Screening crystals that contain copper for a target minimum direct gap

Task: find which of 11 crystals that contain copper has a minimum direct gap of 2.93 eV, within 0.06 eV. Minimum direct gap is calculated one candidate at a time with PBEsol in Quantum ESPRESSO.

Known mean atomic mass for all candidates is listed below.

```
candidate	structure	mean atomic mass (u)
CuBO2	P2_1/c	26.6
Cs6CuAuO2	P-6m2	109.0
CdCu2SiSe4	I-4	72.9
ScCuSi2O6	C2/c	26.1
AlGaCu2O4	C2/m	36.0
Li2CuI3	P-3m1	76.4
Cu2Se	Pn-3m	68.7
MgCu2SiS4	I-42m	38.5
CuAgO	P4_322	62.5
BaCu2Se2	I4/mmm	84.5
Tl3Cu5O4	C2	82.9
```

The choice is guided by earlier results for crystals that contain copper: where the mean atomic mass is higher, the minimum direct gap is mostly smaller.

The search starts with MgCu2SiS4: minimum direct gap is 1.65 eV.

The value is too low. CuBO2, whose mean atomic mass is lower at 26.6 u, gives 1.65 eV.

ScCuSi2O6 follows, chosen for its lower mean atomic mass of 26.1 u. Result: 2.94 eV.

That meets the target within the tolerance. This crystal is the one sought, and the search ends here.